### Adjusting the biaxial strain in the (0001) plane to reach a set minimum direct gap in ZnS (P6_3mc)

We sought the biaxial strain in the (0001) plane at which the minimum direct gap of ZnS (P6_3mc) reaches 2.104 eV to within 0.020 eV, using PBEsol calculations in VASP 6.6.1. Runs are available at 0, +1.5, +3 and +4.5 % and at no other settings.

The search started at +4.5 %, where the value obtained was 1.611 eV. An extreme setting was used for the first run, and its value fell short of the target. The remaining candidates therefore all lay to one side of it. Moving to +3 % gave 1.769 eV. A straight line through the last two points reaches the target at about -0.2 %. The nearest available setting is 0 %, which gave 2.105 eV. With this value inside the tolerance, the search was concluded.